We seek the biaxial strain in the (0001) plane that brings the density of Al6PN5 (P3m1) to 3.10 g/cm³. The tolerance is 0.01 g/cm³. Calculations use r2SCAN in the unnamed plane-wave code. Calculations are available only at -2, -1, 0, +1 and +2 %.

Run one uses +2 % and gives 3.02 g/cm³. The value so far is too low. Since stretching a crystal usually lowers its density, the next run uses +1 %. It gives 3.06 g/cm³. A straight line through the last two points meets the target near 0.0 %. We take 0 %, the nearest setting, which gives 3.10 g/cm³. The target is reached within the tolerance. In total, three runs were made.